At which thickness of a film with (110) faces does the surface energy of CaO (rock salt) come to 1.702 J/m², within 0.005 J/m²? The search answers this with PET-MAD-S 1.6 calculations in UPET 0.3.1. Calculations are available only at 3.4, 6.8, 10.2 and 13.7 Å.

The search starts at 10.2 Å. The result is 1.691 J/m². The value so far is below the target. The direction of change is not yet known. A second run at 13.7 Å gives 1.704 J/m². This is within the tolerance. The search ends here.